Screening films with (100) faces that contain sulfur for a specified electron affinity

The question was which of 13 films with (100) faces that contain sulfur has an electron affinity of 3.1 eV, within 0.1 eV. The electron affinity was calculated with PBEsol in GPAW 26.7.0, for one candidate at a time. Listed below is the band gap of each candidate, taken from earlier calculations.

| candidate | crystal structure | film | band gap (eV) |
|---|---|---|---|
| CuAgS(100) | Cmcm | 5.9 Å | 1.6 |
| Hf2SO3(100) | – | 10 Å, S at the surface | 1.5 |
| AlGaS3(100) | C2/m | 15.1 Å | 0.9 |
| CsCSN(100) | Pnma | 11.9 Å | 4.3 |
| Cd5SeS4(100) | Imm2 | 4.2 Å | 2.0 |
| Pb4TeSe2S(100) | C2/m | 14.2 Å | 1.0 |
| BaSeS3(100) | P2_1/m | 5.4 Å | 1.5 |
| SrAgSF(100) | P4/nmm | 4.0 Å | 1.2 |
| Cd2SeS(100) | Pmn2_1 | 4.2 Å | 2.0 |
| Mg3Se2S(100) | I-4m2 | 4.1 Å | 3.2 |
| CsTlP2S6(100) | Imm2 | 7.1 Å | 1.8 |
| KCuS2(100) | Cmcm | 13.5 Å | 0.3 |
| MgCd2S3(100) | Pmn2_1 | 6.1 Å | 2.2 |

The candidates were chosen with the help of earlier results for films with (100) faces that contain sulfur, in which a larger band gap mostly goes together with a smaller electron affinity.

1. The first candidate taken was Cd2SeS(100), and its electron affinity came out as 3.8 eV.
2. To bring the result down, Mg3Se2S(100) was taken next, as its band gap of 3.2 eV is larger. It gave 3.0 eV.

The target of 3.1 eV is met within the tolerance, so this crystal is the one that was sought.